Matching a set value of longitudinal speed of sound in a screen of crystals of space group P2_1/c

The search concerned 8 crystals of space group P2_1/c. A longitudinal speed of sound of 7.9 km/s, with a tolerance of 0.1 km/s, was to be found, and the candidates were calculated one at a time at the rigid-ion Morse level with LAMMPS. The candidates are listed below together with their volume per atom, taken from earlier calculations.

| candidate | volume per atom (Å³) |
|---|---|
| MgSc2GeO6 | 10.4 |
| BaZrAl2O6 | 13.3 |
| Ca2SiO4 | 13.8 |
| Zn2SiSnO6 | 9.7 |
| ZrSnO4 | 11.4 |
| ZrO2 | 11.8 |
| Ca2GeO4 | 14.5 |
| Sc2ZnSiO6 | 9.9 |

In earlier results for crystals of space group P2_1/c, candidates with a larger volume per atom mostly showed a lower longitudinal speed of sound. The search is directed accordingly.

The first candidate was Ca2SiO4, for which a longitudinal speed of sound of 6.2 km/s was obtained. Since the last result was too low, a candidate with a smaller volume per atom was taken. For MgSc2GeO6 (10.4 Å³), 7.9 km/s was obtained. This crystal meets the tolerance and is recorded as the result of the search, which required two runs.